The aim was to find which of 13 crystals that contain manganese had a net spin moment per atom of 0.993 μB, within 0.060 μB. The net spin moment per atom was calculated for one candidate at a time with LAK in VASP. The geometries came from an earlier relaxation with r2SCAN.

Earlier calculations had already given the density of states near the Fermi level for every candidate. These values are shown in the table.

| candidate | DOS within 0.2 eV of the Fermi level (states/eV per atom) |
|---|---|
| Mn4Al5Ni (P4/mmm) | 0.5 |
| SrMnCuAs2 (I-4m2) | 0.2 |
| SrMnAuAs2 (I-4m2) | 0.3 |
| VMnO3 (R3c) | 0.6 |
| Mn3Ge (P6_3/mmc) | 0.7 |
| Mn4In5Ni (P4/mmm) | 0.6 |
| MnFeBi2O6 (R-3) | 0.3 |
| Mn5Al4Ga (P4/mmm) | 0.5 |
| Mn4AsC2Cl (P-6m2) | 0.5 |
| MnRhAs (P-62m) | 0.6 |
| Mn4Ga5Ni (P4/mmm) | 0.5 |
| Mn3Ge (Cu3Au type) | 0.8 |
| MnPdO2 (R-3m) | 0.4 |

The choice of candidates followed a trend seen in earlier results for crystals that contain manganese: where the density of states near the Fermi level was higher, the net spin moment per atom was mostly larger as well.

The first candidate was MnRhAs, with a calculated net spin moment per atom of 1.319 μB. The result lay above the target. The next candidate, Mn4Al5Ni, had a lower density of states near the Fermi level (0.5 states/eV per atom) and gave 1.112 μB. A straight line through the two latest results set the target near a density of states near the Fermi level of 0.4 states/eV per atom, so MnPdO2, at 0.4 states/eV per atom, was calculated next. It gave 0.971 μB. The match was found here, after three runs.